Which of 8 films with (100) faces has an electron affinity of 2.75 eV, within 0.10 eV? To find out, we calculate the electron affinity with rev-vdW-DF2 in VASP for one candidate after another. Before these calculations, all structures had been relaxed with PBE.

Earlier calculations provide the band gap for all candidates. They are collected here.

| candidate | crystal structure | film | band gap (eV) |
|---|---|---|---|
| BaBrCl(100) | P4/nmm | 12.3 Å | 4.608 |
| HfO2(100) | P4_2/nmc | 7.2 Å | 3.611 |
| TiO2(100) | C2/m | 5.9 Å | 3.229 |
| In2SbAs(100) | Pmn2_1 | 4.5 Å | 1.136 |
| TiSnO4(100) | Cmmm | 10.0 Å | 0.926 |
| SnSiO4(100) | Pmn2_1 | 9.0 Å | 0.277 |
| ZrHfO4(100) | Pmmn | 7.2 Å | 3.540 |
| NbCuO3(100) | C2/m | 10.2 Å | 1.389 |

Earlier results for films with (100) faces show that those with a larger band gap mostly have a smaller electron affinity. This guides the choice of the next candidate. For the first candidate, TiSnO4(100), the electron affinity comes out as 6.78 eV. The result lies above the target, so the search moves to a larger band gap. BaBrCl(100), at 4.608 eV, gives 2.81 eV. The search therefore ends with this crystal.